Value of pressure giving a required density for TiTaMoC3 (P3m1)

At which pressure does the density of TiTaMoC3 (P3m1) reach 9.63 g/cm³, within 0.02 g/cm³? Calculations with PET-OMat-S in UPET answer this. The settings open to calculation are 0, 4, 8, 12 and 16 GPa, and no others.

Starting at 0 GPa gives 9.40 g/cm³. The value so far is too low. Since pressure raises the density, the next run uses 8 GPa, which gives 9.64 g/cm³. That is close enough to the target, so the search stops here.